The density of Zr3HfC2N2 (Cm) should reach 8.57 g/cm³ within 0.02 g/cm³. The biaxial strain in the (100) plane is varied to find the point. Method: PET-MAD-S 1.6, program: UPET. The available settings are -1.5, -0.75, 0, +0.75 and +1.5 %. No others can be run.

First setting 0 %. The value comes out as 8.39 g/cm³.

The result is too low. From physics, stretching a crystal usually lowers its density. That points to -1.5 % as the next setting. -1.5 % gives 8.57 g/cm³. The value is within the tolerance. The target was 8.57 g/cm³. Runs made: two runs.